Among 13 crystals that contain strontium, one with a maximum zone-centre phonon frequency without LO shift within 30.00 cm⁻¹ of 754.98 cm⁻¹ is sought. Calculations are performed with PET-OMat-S in UPET for a single candidate at a time. The bulk modulus of each candidate is known from earlier calculations and is listed below.

\begin{tabular}{lrr}
\hline
candidate & structure & bulk modulus (GPa) \\
\hline
Sr2VGaO6 & P4/mmm & 148.74 \\
SrScMnFeO6 & R3 & 143.33 \\
BaSrMn2O6 & Fm-3m & 110.69 \\
Sr2PdWO6 & Fm-3m & 127.34 \\
Sr2SbCl & P3m1 & 22.75 \\
SrVAs2 & I4/mmm & 64.47 \\
SrZrSi2 & Amm2 & 53.10 \\
BaSrHf2O6 & Fm-3m & 160.17 \\
SrHfN2 & R-3m & 151.20 \\
Rb2SrPbBr6 & P2\_1/c & 15.99 \\
SrAlGaS4 & P4/nbm & 33.62 \\
Sr3Mg3N4 & P2/m & 66.43 \\
Sr2ZrCrO6 & P4/mmm & 152.81 \\
\hline
\end{tabular}

For crystals that contain strontium, earlier results indicate that the maximum zone-centre phonon frequency without LO shift is mostly higher where the bulk modulus is higher. This trend is used to choose the next candidate.

The search begins with Sr2VGaO6, which gives 690.70 cm⁻¹. The value is below the target. A higher bulk modulus is therefore sought, and Sr2ZrCrO6 (152.81 GPa) is calculated next, giving 758.57 cm⁻¹. Accordingly, this is the crystal sought, and the search is concluded.